### Which of the crystals of space group Fd-3m that contain oxygen has the wanted electronic permittivity

Which of 11 crystals of space group Fd-3m that contain oxygen has an electronic permittivity of 6.6, within 0.1? We calculate the electronic permittivity with PBEsol in VASP, one candidate at a time. Earlier calculations provide the following values of the band gap for the candidates.

| candidate | band gap (eV) |
|---|---|
| La2Ti2O7 | 2.869 |
| SiO2 | 5.474 |
| Lu2Ti2O7 | 2.519 |
| Y2Hf2O7 | 3.164 |
| CsAlO2 | 4.367 |
| KAlO2 | 2.868 |
| CO2 | 3.930 |
| Sc2Ti2O7 | 2.265 |
| Lu2Si2O7 | 5.024 |
| NaTaO3 | 2.747 |
| RbAlO2 | 3.354 |

Among crystals of space group Fd-3m that contain oxygen, a larger band gap mostly goes with a lower electronic permittivity, as earlier results show. The search uses this to choose its candidates. We begin with SiO2 and obtain 2.1. Too low, so we pick a crystal with a smaller band gap, namely Lu2Ti2O7 at 2.519 eV. It yields 6.1. Since the value is too low, we choose Sc2Ti2O7, with a smaller band gap of 2.265 eV. The calculation gives 6.6. The crystal thus fulfils the condition, and the search ends after three runs.